For AlCoAg2 (P4/mmm), the maximum zone-centre phonon frequency without LO shift depends on the pressure. Runs with PBEsol in VASP find the pressure that gives 281.4 cm⁻¹, within 1.0 cm⁻¹. The choice of setting is limited to 0, 2, 4 and 6 GPa.

Start at 6 GPa. The run gives 296.1 cm⁻¹.

Run 1 was at an end of the available range. The value was too high. The search continues on the one remaining side. Setting 2 GPa gives 281.8 cm⁻¹. The result is close enough to the target. No further run is needed.